Runs with PBE in VASP determine at which biaxial strain in the (110) plane the volume per atom of NaCuSe (P4/nmm) comes to 19.816 Å³, within 0.020 Å³. Only the settings 0, +0.8, +1.6 and +2.4 % are accessible to the calculations.

A first run at 0 % gives 19.337 Å³.
The current value is too low, and stretching a crystal usually gives it more volume. The search therefore moves to +0.8 %, which yields 19.492 Å³.
A straight line through the last two runs reaches the target at about +2.47 %. The nearest available setting, +2.4 %, gives 19.826 Å³.
This is within tolerance of the target, 19.816 Å³, and the search ends after three runs.